# A search for a given surface energy among films that contain manganese

Task: among 13 films that contain manganese, find one with a surface energy of 1.3 J/m², within 0.1 J/m². Each candidate is calculated separately with PET-OMat-S in UPET. The table below lists the mean nearest-neighbour distance of every candidate, taken from earlier calculations.

```
candidate       crystal structure    film  mean nearest-neighbour distance (Å)
MnNi2Sn(110)              Heusler   6.3 Å                               2.5414
VMnC2(11-20)                P-6m2   5.4 Å                               1.9098
NbMn(10-10)                  R-3m   4.3 Å                               2.4092
MnZnTe2(11-20)                R3m   8.7 Å                               2.6548
MnNiTe2(11-20)               R-3m   5.7 Å                               2.6089
TiVMnCo(110)                 P4mm   4.1 Å                               2.2973
MnCrTe2(11-20)              P-3m1   6.3 Å                               2.7347
Mn2WB4(010)                  Immm   6.2 Å                               1.9486
Mn2AsP(010)                Pmc2_1  17.7 Å                               2.2968
Mn2Fe3(010)                  Fmmm   7.8 Å                               2.3979
MnWSi2(010)                  Amm2   9.0 Å                               2.4036
Mn2AlAu(110)                 Pmmm   4.5 Å                               2.6634
MnTe(10-10)             NiAs type  11.0 Å                               2.8050
```

The choice is guided by earlier results for films that contain manganese, where a lower surface energy is mostly found together with a larger mean nearest-neighbour distance.

The first candidate is Mn2WB4(010), with a surface energy of 3.0 J/m².

The result is too high, so the search moves to a larger mean nearest-neighbour distance. For NbMn(10-10), with 2.4092 Å, the value is 1.8 J/m².

Taking a straight line through the last two points, the target falls at a mean nearest-neighbour distance of about 2.6011 Å. Nearest among the rest is MnNiTe2(11-20) at 2.6089 Å, giving 0.5 J/m².

The last two results, joined by a straight line, point to a mean nearest-neighbour distance of about 2.4860 Å. Of those left, MnNi2Sn(110) with 2.5414 Å is nearest. It yields 1.3 J/m².

That is within the tolerance, so this crystal is the answer, found after four runs.